We searched for the strain along [100] under uniaxial stress that gave MgZnCdO3 (Imm2) a minimum direct gap of 0.698 eV, within 0.006 eV. The calculations used PBE in VASP 6.6.1. The answer had to come from runs at -3, -1.5, 0, +1.5 and +3 %. Those were the only settings allowed.

A first run at 0 % came out at 0.763 eV. That was too high. One run did not show which way to go, so we tried −1.5 %. It gave 0.732 eV. The linear estimate from the last two runs was about −3.1 %. The nearest setting we could use was −3 %. There the value was 0.696 eV. The target was 0.698 eV, and this result fell within the tolerance. The search ended.